Find, among 10 crystals of four elements, one with a density of 3.75 g/cm³ within 0.30 g/cm³. Each candidate is calculated in turn with SevenNet-l3i5 in SevenNet. The candidates, with their known mean atomic mass:

| candidate | mean atomic mass (u) |
|---|---|
| NaLaVO4 (I4mm) | 40 |
| Si2CSO (Cc) | 23 |
| Mg7ZnCd2Te10 (Pm) | 87 |
| Mg2ZnCd3Te6 (P31m) | 101 |
| InPtRuSb (Cm) | 133 |
| Os2P2NCl (Pc) | 82 |
| AlGa2SbAs2 (Pmn2_1) | 73 |
| MgZnHg2Se4 (Pmm2) | 101 |
| Sr2MgB2S6 (C2/m) | 38 |
| Mg2Cd2SeS3 (Cm) | 56 |

Earlier results for crystals of four elements show that a higher mean atomic mass mostly goes with a higher density. This guides the choice.

1. The first candidate is MgZnHg2Se4, with a density of 5.97 g/cm³.
2. Too high, so the next pick has a lower mean atomic mass: Os2P2NCl, 82 u, giving 9.41 g/cm³.
3. With Os2P2NCl, the result departs from the target despite the rule of thumb. Mean atomic mass is therefore not everything, and we proceed. To bring the value down, we choose a lower mean atomic mass. Si2CSO has 23 u and gives 2.35 g/cm³.
4. By a straight line through the last two points, the target needs a mean atomic mass near 35 u. Sr2MgB2S6, with 38 u, is closest among the rest and yields 2.91 g/cm³.
5. Linear estimate from the last two results: a mean atomic mass of about 60 u. The closest remaining candidate is Mg2Cd2SeS3, at 56 u. It gives 3.63 g/cm³.

Mg2Cd2SeS3 gives 3.63 g/cm³, close enough to 3.75 g/cm³. Five runs were needed.